This search aimed to find, among 11 crystals of space group P-3m1 that contain iodine, one whose band gap came within 0.1 eV of 0.4 eV. Each candidate was calculated in turn with PBE+D3(BJ) using GPAW 26.7.0.

The formation energy of each candidate was already known from earlier calculations and is listed below.

```json
[
  {"candidate": "ZnCd2I6", "formation energy (eV/atom)": -0.8358},
  {"candidate": "ZnB2I8", "formation energy (eV/atom)": -0.2439},
  {"candidate": "CaB2I8", "formation energy (eV/atom)": -0.5830},
  {"candidate": "MgB2I8", "formation energy (eV/atom)": -0.3977},
  {"candidate": "CdB2I8", "formation energy (eV/atom)": -0.2848},
  {"candidate": "GaSbI", "formation energy (eV/atom)": -0.1568},
  {"candidate": "CuI", "formation energy (eV/atom)": -0.3001},
  {"candidate": "GaBiI", "formation energy (eV/atom)": -0.2113},
  {"candidate": "CaPb3I8", "formation energy (eV/atom)": -1.2017},
  {"candidate": "La2PI2", "formation energy (eV/atom)": -1.8048},
  {"candidate": "CuB2I8", "formation energy (eV/atom)": -0.1494}
]
```

Among crystals of space group P-3m1 that contain iodine, earlier results had shown that a higher formation energy was mostly accompanied by a smaller band gap. I used this to choose the next candidate.

First, MgB2I8 was calculated, with a result of 0.8 eV.

This was too high, so a crystal with a higher formation energy was tried next: GaSbI, with a formation energy of -0.1568 eV/atom. It gave 0.0 eV.

From the last two results, a straight line suggested a formation energy of about -0.2772 eV/atom. Among those left, CdB2I8 was nearest at -0.2848 eV/atom, and its result was 0.6 eV.

A linear estimate from the last two results put the target near a formation energy of -0.2421 eV/atom. The closest remaining candidate was ZnB2I8 (-0.2439 eV/atom), which gave 0.4 eV.

The search was complete when ZnB2I8 gave 0.4 eV, meeting the target of 0.4 eV after four runs.